Searching crystals with the wurtzite structure for a target elastic constant C13

Among 9 crystals with the wurtzite structure, we search for one whose elastic constant C13 is 27.2 GPa within 3.0 GPa. The candidates are calculated one by one with r2SCAN, using VASP 6.6.1.

We start from results that are already available. Earlier calculations give the following values of mean nearest-neighbour distance for the candidates.

| candidate | mean nearest-neighbour distance (Å) |
|---|---|
| CdSe | 2.66 |
| CdS | 2.55 |
| MgTe | 2.80 |
| CuO | 1.91 |
| LaN | 2.44 |
| MgO | 1.97 |
| MgS | 2.45 |
| AcN | 2.54 |
| InP | 2.55 |

In crystals with the wurtzite structure, as earlier results show, the elastic constant C13 mostly decreases as the mean nearest-neighbour distance becomes larger. This served as our guide in the search. First we calculate LaN and obtain 83.3 GPa. The result is above the target. We therefore pick MgTe, whose mean nearest-neighbour distance is larger at 2.80 Å, and obtain 25.4 GPa. This crystal is the one the search was after. Finding it took two runs in total.